The aim was to find the share of I replaced by Cl at which the lattice parameter a of K2Na2I2O (I4/mmm) reached 5.354 Å, within 0.010 Å. This was determined by calculations with MACE-MPA-0 in MACE. No settings other than 0, 25, 50, 75 and 100 % could be used for the runs.

Starting at 75 %, the calculation gave a value of 5.224 Å.

Being too low, the result called for a second run, since one run alone did not indicate the direction. At 25 %, the value was 5.308 Å.

The change was in the right direction but insufficient, so the setting was moved on to 0 %, which gave 5.357 Å.

As this was within the tolerance, the search stopped at that point.

The table below lists each of these runs in the order in which it was performed.

| share replaced (%) | a (Å) |
|---|---|
| 75 | 5.224 |
| 25 | 5.308 |
| 0 | 5.357 |